### Search among crystals with the Heusler structure for a specified elastic constant C12

We sought, among 11 crystals with the Heusler structure, a crystal with an elastic constant C12 of 276.64 GPa, within 7.00 GPa. The elastic constant C12 was calculated for one candidate at a time with SevenNet-0 in SevenNet. The table below gives the mean nearest-neighbour distance of each candidate, taken from earlier calculations.

| candidate | mean nearest-neighbour distance (Å) |
|---|---|
| Ni2AuSn | 2.687 |
| AlFeCo2 | 2.470 |
| Mg2CdCu | 2.875 |
| TaW2Mo | 2.781 |
| Mg2CdAg | 2.957 |
| NbWMo2 | 2.777 |
| Mg2CdAu | 2.926 |
| FePt2Ir | 2.669 |
| CoNi2Rh | 2.487 |
| Ni2CuSi | 2.431 |
| ScRuGe2 | 2.738 |

For crystals with the Heusler structure, earlier calculations indicate that the elastic constant C12 is mostly lower where the mean nearest-neighbour distance is larger. This relation informed the order in which candidates were examined.

1. The first candidate is NbWMo2, for which the elastic constant C12 comes out at 228.14 GPa.
2. The value lies below the target. The next candidate, FePt2Ir, has a smaller mean nearest-neighbour distance of 2.669 Å and yields 281.37 GPa.

This crystal is therefore the one sought, and the search ends here.